Which of 10 crystals with the wurtzite structure has a band gap of 0.4 eV, to within 0.1 eV? The band gap is calculated for one candidate after another with PBE in FLEUR MaX-R8.1. The crystal structures used here had been relaxed beforehand with r2SCAN. For all candidates the mean atomic mass is known in advance, as the table shows.

```
candidate,mean atomic mass (u)
NbN,53.5
HgTe,164.1
InAs,94.9
HgSe,139.8
CdS,72.2
SiSn,73.4
AlAs,51.0
GaAs,72.3
CdTe,120.0
AlN,20.5
```

Guiding the choice is a rule from earlier results for crystals with the wurtzite structure: as mean atomic mass rises, band gap mostly falls.

1. The search begins with HgSe, which gives 0.0 eV.
2. Too low. Next is InAs, whose mean atomic mass of 94.9 u is lower, with a result of 0.0 eV.
3. The value lies below the target. A candidate with a lower mean atomic mass is needed. GaAs, at 72.3 u, gives 0.5 eV.

Being within the tolerance, this crystal concludes the search.